## Matching a prescribed effective electron mass within a set of crystals of four elements

This section seeks, among 10 crystals of four elements, one whose effective electron mass is 0.12 mₑ within 0.03 mₑ. Each candidate is calculated in turn with r2SCAN+D3(BJ) in the unnamed code. From earlier calculations, the minimum direct gap is available for every candidate. These values appear in the table that follows.

| candidate | minimum direct gap (eV) |
|---|---|
| Zn2AlCuS4 (I-42m) | 2.29 |
| Zn3AlInO6 (R3m) | 1.90 |
| BaPIO2 (Cmcm) | 2.22 |
| GeSn2Se5S (Cm) | 0.79 |
| HfSn2SeS5 (P3m1) | 1.60 |
| AlBPN (P-6m2) | 0.98 |
| WMoTe2S2 (Cm) | 1.09 |
| ZrHfSn2S8 (Pm) | 1.58 |
| AlGa2In3Sb6 (Cm) | 0.40 |
| Ca2TiSiO6 (Fm-3m) | 2.91 |

As earlier results for crystals of four elements show, those with a larger minimum direct gap tend to have a larger effective electron mass, which serves as a guide in choosing candidates.

Starting with HfSn2SeS5, the calculation gives 0.51 mₑ. The result is too high, so the next candidate should have a smaller minimum direct gap: GeSn2Se5S, at 0.79 eV, which gives 0.36 mₑ. To bring the value down, the next candidate is AlGa2In3Sb6, whose minimum direct gap is smaller at 0.40 eV. The result is 0.04 mₑ. Taken together, the three runs narrow the expected minimum direct gap of the wanted crystal to the range between 0.40 eV and 0.79 eV, with 0.12 mₑ as the aim. None of the candidates not yet tried lies in that range, so the search stops here. The closest value obtained was 0.04 mₑ, for AlGa2In3Sb6.